## Picking out one of the crystals of three elements by its Debye temperature

Here we have 8 crystals of three elements, and we want the one whose Debye temperature is 182 K, within 10 K. We'll compute Debye temperature candidate by candidate with PET-OMat-S in UPET. Here is the volume per atom of each candidate, from earlier calculations:

| candidate | structure | volume per atom (Å³) |
|---|---|---|
| Ta3RuO8 | Cmmm | 11.786 |
| SrCo2O3 | Cmmm | 13.691 |
| InNiAu2 | Pmmm | 16.880 |
| Zn2Re2O7 | Fd-3m | 11.918 |
| NbWSi2 | R-3m | 16.477 |
| Mn3Fe8Co | R32 | 10.277 |
| NiCu2Ag | Pmm2 | 13.072 |
| AlGaBi2 | I-42d | 33.786 |

In crystals of three elements, the trend from earlier results is that the Debye temperature is mostly lower where the volume per atom is larger. We'll let that guide the choice.

We start with Mn3Fe8Co, and its Debye temperature comes out at 563 K. Since the result is above the target, we pick AlGaBi2 with its larger volume per atom of 33.786 Å³. That gives 186 K. This one meets the target of 182 K within the tolerance, which makes it the crystal we were after.